We have been determining, by calculation with Stillinger-Weber in LAMMPS, which biaxial strain in the (0001) plane gives ZnCdHgTe3 (P3m1) a mean nearest-neighbour distance of 2.694 Å to within 0.001 Å. Only the settings -3.6, -2.4, -1.2 and 0 % were available for runs, and no values between them have been computed.

The first run, at 0 %, gave 2.714 Å.

The value obtained so far was too high, and since stretching a crystal usually moves its atoms apart, the search moved to −2.4 %, which gave 2.694 Å.

The result matches the target of 2.694 Å within the tolerance, and with two runs made the search was finished.